We want to find the biaxial strain in the (11-20) plane at which Ti2SiN (R-3m) has a mean nearest-neighbour distance of 2.249 Å, to within 0.001 Å, using PBE calculations in CP2K 2026.2. Calculations are available only at the following settings: 0, +0.75, +1.5 and +2.25 %.

The search opens with a run at 0 %, which gives 2.242 Å. With the result too low, we can rely on a simple physical fact: stretching a crystal usually moves its atoms apart. The setting that this suggests next is +0.75 %, and it gives 2.245 Å.

The last two runs, joined by a straight line, suggest about +1.75 %. We therefore try +1.5 %, the nearest available setting, which gives 2.249 Å. Since this agrees with 2.249 Å within the tolerance, the search is complete after three runs.